Biaxial strain in the (100) plane needed to reach a target volume per atom for RuO4 (C2/c)

Using UPET with PET-OMAD-S+D3(BJ), we look for the biaxial strain in the (100) plane at which the volume per atom of RuO4 (C2/c) comes to 14.344 Å³, to within 0.030 Å³. Runs are possible only at -3, -2, -1 and 0 %.

Starting at 0 % yields 14.849 Å³. The value so far is too high. Since stretching a crystal usually gives it more volume, the next run moves to −1 %, which gives 14.670 Å³. By a linear estimate, the target lies at about −2.8 %. Running at the nearest setting, −3 %, yields 14.339 Å³. The target of 14.344 Å³ is met within the tolerance, and the search is complete after three runs.